The target is a minimum direct gap of 1.4 eV, within 0.1 eV. There are 11 crystals of space group P6_3/mmc to choose from. Candidates are calculated one by one, using LDA in CP2K. The table below shows the mean nearest-neighbour distance for each candidate. These values come from earlier calculations.

```
candidate	mean nearest-neighbour distance (Å)
GaCuS2	2.1881
GaCuO2	1.8727
AlBiO3	1.9515
AlCuO2	1.8580
SnC	2.0213
PbS	2.8107
MgO	2.0073
MoTe2	2.7085
SiC	1.7651
GeO2	1.6922
InCuO2	1.9039
```

The choice is guided by earlier results. In crystals of space group P6_3/mmc, the mean nearest-neighbour distance and the minimum direct gap mostly move in opposite directions. A larger mean nearest-neighbour distance points to a smaller minimum direct gap.

First comes GeO2. Its result is 3.3 eV. This lies above the target. A larger mean nearest-neighbour distance should help. GaCuS2 is taken next, with a mean nearest-neighbour distance of 2.1881 Å. The result is 0.5 eV. The last two results define a straight line. That line meets the target at a mean nearest-neighbour distance near 2.0287 Å. So SnC is next, at 2.0213 Å. It yields 1.2 eV. Draw a straight line through the last two results. It reaches the target near a mean nearest-neighbour distance of 1.9736 Å. The closest remaining candidate is AlBiO3, with 1.9515 Å. Its result is 1.4 eV. The search ends here. This crystal is the one sought.